Zn3WN4 (Pmn2_1): share of Zn replaced by Cd required for a target shear modulus

The aim is the share of Zn replaced by Cd that brings the shear modulus of Zn3WN4 (Pmn2_1) to 36.8 GPa, within 0.9 GPa. Calculations with PET-OMat-S in UPET 0.3.1 answer this. Runs exist for 16.7, 66.7, 83.3 and 100 % and for no other setting.

Starting at 83.3 %, the result is 39.3 GPa. This is too high, and one run does not show which way to go, so a second run is made at 16.7 %. It gives 55.4 GPa. A linear estimate from the last two runs puts the target at about 94 %. The nearest setting available is 100 %, which gives 36.8 GPa. This is within tolerance of the target, and the search ends.